The aim is to find the pressure at which the lattice parameter b of LuYSi2O7 (C2) reaches 8.8474 Å within 0.0100 Å. Each run uses PBEsol in SIESTA. Only the settings 0, 1.5, 3, 4.5 and 6 GPa are available for calculation.

Starting at 0 GPa, the result is 8.8655 Å.

The search has so far given a value that is too high. We used the fact that pressure usually shortens the lattice parameters to choose the next setting. That setting is 3 GPa. The result is 8.7606 Å.

The results at 0 GPa and 3 GPa bracket the target. A run at 1.5 GPa, between them, gives 8.8160 Å.

Between 0 GPa and 1.5 GPa there is no further setting to try. The results for these two settings enclose the target of 8.8474 Å. Neither is close enough to it. The best available choice is 0 GPa, which gives 8.8655 Å. A linear estimate puts the target at about 0.5 GPa.